Tuning Zr2Te2SeS (P3m1) to a wanted mean nearest-neighbour distance by varying the shear strain between [11-20] and [1-100]

We want the shear strain between [11-20] and [1-100] at which Zr2Te2SeS (P3m1) has a mean nearest-neighbour distance of 2.662 Å, give or take 0.001 Å. The runs below use LDA in CP2K. Only the following settings are available for the runs: 0, +2.25, +4.5 and +6.75 %.

At +2.25 % the result is 2.674 Å. Too high, but a single run doesn't show the trend. A second run at +4.5 % gives 2.668 Å. A linear estimate from the last two runs says about +6.8 %. So the next run is at +6.75 %, the nearest available, giving 2.662 Å. That meets the target within the tolerance, and the search ends here.